**Screening crystals that contain strontium by shear modulus**

Goal: find which of 11 crystals that contain strontium has a shear modulus of 14.9 GPa, within 3.0 GPa. We calculate the shear modulus one candidate at a time with SevenNet-l3i5 in SevenNet 0.13.0.

Earlier calculations give the formation energy for all candidates, collected in this table.

| candidate | formation energy (eV/atom) |
|---|---|
| Sr3Si2Sb4 (C2/c) | -0.591 |
| SrZrAg2Te4 (Cmm2) | -0.735 |
| Ba2SrO3 (P-3m1) | -2.560 |
| BaSr2Ti3O9 (P-3m1) | -3.119 |
| Sr3NbAlO7 (I4mm) | -2.865 |
| Sr3MgO (Pm-3m) | -1.100 |
| Sr5AlIn4 (P4/mmm) | -0.354 |
| Sr3LiTaO6 (R-3c) | -2.829 |
| Sr2PtSeO6 (C2/m) | -1.529 |
| BaNa4SrCd2Sb4 (Pm) | -0.630 |
| BaSrHfTiO6 (Pmmm) | -3.229 |

For crystals that contain strontium, past results show formation energy and shear modulus mostly moving in opposite directions: a higher formation energy, a lower shear modulus. That steers the search.

Run 1 is BaSrHfTiO6, and the shear modulus comes out as 95.5 GPa. The last result is above the target, so the search moves to a higher formation energy. Sr5AlIn4, with -0.354 eV/atom, gives 11.4 GPa. From a straight line through the last two results, we'd want a formation energy near -0.474 eV/atom. Sr3Si2Sb4 comes nearest (-0.591 eV/atom) and gives 14.0 GPa. So this crystal is the one the search was after. Done after three runs.